At which strain along [110] under uniaxial stress does SiO2 (rutile) have a volume per atom of 7.904 Å³, to within 0.010 Å³? Calculations with PBEsol in Quantum ESPRESSO are used to answer this. The available settings are -2, -1, 0, +1 and +2 %, and runs at settings in between are not possible.

The search begins at 0 %, which gives 7.864 Å³. At present the value is too low. Physics tells us that stretching a crystal usually gives it more volume, so +2 % comes next. Its result is 7.993 Å³. A straight line through the last two runs reaches the target at about +0.6 %. The nearest available setting is +1 %, which gives 7.928 Å³. At this point the search stops with no setting inside the tolerance. For the neighbours 0 % and +1 % the results enclose 7.904 Å³, and the nearer one is +1 %, with 7.928 Å³. Drawing a straight line between the two results gives about +0.6 % for the target.